Among 11 crystals with the wurtzite structure, the search is for a crystal with a band gap of 1.2 eV, within 0.2 eV, and the candidates are taken one by one and calculated with revPBE using GPAW. Structural relaxation had been performed earlier with PBEsol, and the resulting crystal structures were used as they were.

For all candidates the mean atomic mass is known in advance, as the following table shows.

| candidate | mean atomic mass (u) |
|---|---|
| BN | 12 |
| ZnTe | 96 |
| CdTe | 120 |
| ZnS | 49 |
| HgS | 116 |
| BAs | 43 |
| LuS | 104 |
| NbN | 53 |
| MgS | 28 |
| AlN | 20 |
| CdS | 72 |

Among crystals with the wurtzite structure, a higher mean atomic mass has mostly gone together with a smaller band gap in earlier results, which provides a guide for the search.

Starting with HgS, the calculation gives a band gap of 0.0 eV.

The result lies below the target, so the next candidate should have a lower mean atomic mass. This is LuS, whose mean atomic mass is 104 u, and it yields 0.0 eV.

The result is too low, so a candidate with a lower mean atomic mass is needed, and CdS, at 72 u, gives 1.3 eV.

CdS meets the target with 1.3 eV, and the search ends after three runs.